Searching crystals that contain carbon for a target minimum direct gap

We look among 10 crystals that contain carbon for a minimum direct gap of 0.41 eV, within 0.10 eV. The minimum direct gap is computed for a single candidate at a time, using PBEsol in SIESTA 5.4.2.

Earlier calculations supply one number per candidate: its mean nearest-neighbour distance. The table gives these numbers.

<table>
<tr><th>candidate</th><th>structure</th><th>mean nearest-neighbour distance (Å)</th></tr>
<tr><td>Y3CF5</td><td>P-62m</td><td>2.27</td></tr>
<tr><td>Si5SnC6</td><td>P31m</td><td>1.91</td></tr>
<tr><td>Cs2PtC2</td><td>P-3m1</td><td>2.22</td></tr>
<tr><td>HfSi3C4</td><td>P3m1</td><td>1.93</td></tr>
<tr><td>Al4C3</td><td>R-3m</td><td>1.97</td></tr>
<tr><td>SiC</td><td>zinc blende</td><td>1.90</td></tr>
<tr><td>Sc3C2Cl</td><td>P-3m1</td><td>2.33</td></tr>
<tr><td>CsCSN</td><td>Pnma</td><td>1.80</td></tr>
<tr><td>Al4SeCN2</td><td>I-42m</td><td>2.01</td></tr>
<tr><td>Sc2CS</td><td>P3m1</td><td>2.20</td></tr>
</table>

The choice follows a trend seen in earlier results for crystals that contain carbon. In these crystals, the minimum direct gap mostly falls as the mean nearest-neighbour distance rises. A larger mean nearest-neighbour distance usually means a smaller minimum direct gap.

For Y3CF5, the first candidate, the minimum direct gap is 1.18 eV. Too high. Sc3C2Cl has a larger mean nearest-neighbour distance, namely 2.33 Å, so it comes next. It gives 0.38 eV. The result is within the tolerance of the target value. This crystal is the answer.